Reaching a target density for PdPt3Ge4 (Pm) by varying the strain along [010] under uniaxial stress

This section asks which strain along [010] under uniaxial stress gives PdPt3Ge4 (Pm) a density of 12.086 g/cm³, within 0.007 g/cm³. Each run is a PBE calculation in VASP. We can run calculations at -2, -1, 0, +1 and +2 %, and at no other settings.

The search begins at 0 %, with a result of 12.124 g/cm³. So far the value is too high. Since stretching a crystal usually lowers its density, the next run moves to the side that this points to, with +1 %, and gives 12.090 g/cm³. The result falls within the tolerance, which completes the search in two runs.